We look for the biaxial strain in the (0001) plane at which the strain normal to the plane of Bi5SbTe6 (P3m1) reaches -0.8 %, within 0.2 %, and answer this with PBE+D3(BJ) calculations in VASP. We restrict the search to -1.5, -0.75, +0.75 and +1.5 %, since the setup allows runs at these settings only.

Our first run uses -1.5 % and returns 1.7 %.

The last run leaves the value too high. It is known that a crystal that is stretched in a plane usually gets thinner across it. Accordingly, the next run takes +0.75 %, giving -0.8 %. The value is close enough to -0.8 %, so no further runs follow.